## Looking for the biaxial strain in the (001) plane that gives FeNi2Pt (Pmmm) the wanted volume per atom

Looking for the biaxial strain in the (001) plane that puts the volume per atom of FeNi2Pt (Pmmm) at 11.54 Å³ to within 0.02 Å³, using EAM calculations in LAMMPS. The available settings are limited to -0.8, 0, +0.8 and +1.6 %, and the answer must be sought among these.

First run at +0.8 %: 11.64 Å³. The value so far is too high. Since stretching a crystal usually gives it more volume, the next run uses 0 %, which gives 11.54 Å³. This falls within the tolerance of the target, and the search ends after two runs.